Among 8 films with (111) faces that contain chlorine, we seek a crystal whose ionisation energy equals 7.71 eV to within 0.05 eV. Candidates are calculated one after the other with r2SCAN, using VASP.

The following table lists the candidates together with their mean nearest-neighbour distance, taken from earlier calculations.

\begin{tabular}{lrrr}
\hline
candidate & crystal structure & film & mean nearest-neighbour distance (Å) \\
\hline
Cs2TeCl6(111) & Fm-3m & 6.0 Å & 2.79 \\
CaCl2(111) & fluorite & 11.5 Å & 2.90 \\
Si3Cl(111) & – & 9 Å, H-capped, Cl at the surface & 2.21 \\
Rb2TeCl6(111) & Fm-3m & 6.1 Å & 2.74 \\
Rb2SnCl6(111) & Fm-3m & 11.7 Å & 2.68 \\
Rb2PdCl6(111) & Fm-3m & 11.4 Å & 2.58 \\
Cs2SnCl6(111) & Fm-3m & 6.0 Å & 2.71 \\
BaCl2(111) & fluorite & 16.7 Å & 3.16 \\
\hline
\end{tabular}

For films with (111) faces that contain chlorine, previous calculations indicate that the ionisation energy is mostly higher where the mean nearest-neighbour distance is larger. The candidates are selected on this basis. The first candidate is Rb2PdCl6(111), whose ionisation energy comes out as 7.03 eV. The value lies below the target. Choosing a larger mean nearest-neighbour distance, the next candidate is CaCl2(111) at 2.90 Å, giving 7.69 eV. Since this crystal matches the target of 7.71 eV, the search concludes with it.